**Control of Fermi velocity in CrSb (NiAs type) by strain along [11-20] under uniaxial stress**

Using r2SCAN in VASP 6.6.1, runs at several settings of the strain along [11-20] under uniaxial stress are made until the Fermi velocity of CrSb (NiAs type) lies within 0.005 ×10⁵ m/s of 5.075 ×10⁵ m/s. The crystal structures were relaxed beforehand with PBE. Calculations are available only at -1, 0, +1 and +2 %.

At +1 %, the first run yields 5.044 ×10⁵ m/s. The value is below the target. Since a single run gives no direction, a second run follows at -1 %, with 4.975 ×10⁵ m/s. Drawing a straight line through the last two results gives about +1.9 % for the target. We use +2 %, the nearest available setting, and obtain 5.075 ×10⁵ m/s. This meets the target of 5.075 ×10⁵ m/s within the tolerance, and no further runs are needed.